For Sr2HfSnO6 (P4/m), we seek the strain along [100] under uniaxial stress at which the density equals 6.826 g/cm³ within 0.004 g/cm³, using PBE calculations in GPAW. For reference, the available settings are -0.8, 0, +0.8 and +1.6 %, and no others.

Starting at +1.6 %, the calculation gives 6.744 g/cm³. It is known that stretching a crystal usually lowers its density. With the current value too low, the next setting to try is +0.8 %, which yields 6.772 g/cm³.

A straight line through the last two runs reaches the target at about −0.74 %. The nearest available setting is −0.8 %, which gives 6.827 g/cm³. That is close enough to the target of 6.826 g/cm³, and the search stops here.